# Finding a crystal with a given maximum gap near the Fermi level among point defects in crystals that contain silicon

Target maximum gap near the Fermi level 0.443 eV, tolerance 0.060 eV, among 13 point defects in crystals that contain silicon. Calculations one candidate at a time, LDA in CP2K. Candidates and their distance to the site's neighbours from prior calculations:

```
candidate  crystal structure                      defect  mean distance to neighbours (Å)
ZnSiAsP                   Cc  Al-doped, cell of 32 atoms                           2.3658
SiGe4                   C2/m                    16.7% Ga                           2.3920
Si7Ge                 P2_1/m  Sb-doped, cell of 32 atoms                           2.5429
Si7SnC8                   Cm                     6.25% N                           1.9589
Si3Ge7                   R3m  In-doped, cell of 30 atoms                           2.5431
GeSiC2                 P-6m2   N-doped, cell of 36 atoms                           1.7971
SiBi4Te7               P-3m1  Sb-doped, cell of 48 atoms                           3.0945
ZnSiP2                 I-42d  Ge-doped, cell of 32 atoms                           2.2988
SiC                   P6_3mc                     6.25% N                           1.9046
TiSi5C6                 P3m1                     16.7% N                           1.9086
Si3N4                  I-43d   S-doped, cell of 28 atoms                           2.1032
Si3Ge5                  P3m1  Al-doped, cell of 32 atoms                           2.4006
Si4SnC5                 P3m1  In-doped, cell of 40 atoms                           2.1114
```

The choice of candidate relies on earlier results for point defects in crystals that contain silicon, in which a larger distance to the site's neighbours mostly came with a smaller maximum gap near the Fermi level.

Starting with Sb-doped Si7Ge, the maximum gap near the Fermi level comes out as 0.234 eV. Being below the target, this result points to a crystal with a smaller distance to the site's neighbours. Al-doped Si3Ge5, whose distance to the site's neighbours is 2.4006 Å, gives 0.246 eV. Since the value is below the target, Ge-doped ZnSiP2 follows, with its smaller distance to the site's neighbours of 2.2988 Å. It gives 1.155 eV. A linear estimate through the last two points gives a distance to the site's neighbours of about 2.3785 Å. Candidate Al-doped ZnSiAsP (2.3658 Å) is nearest and gives 1.079 eV. A larger distance to the site's neighbours should lower the result. Candidate SiGe4 with 16.7% Ga (2.3920 Å) gives 0.364 eV. End of search, five runs in total. By the results and the rule used to choose candidates, the distance to the site's neighbours sought lies between 2.3658 Å and 2.3920 Å. No untried candidate has a distance to the site's neighbours in this window. Closest: SiGe4 with 16.7% Ga, with 0.364 eV.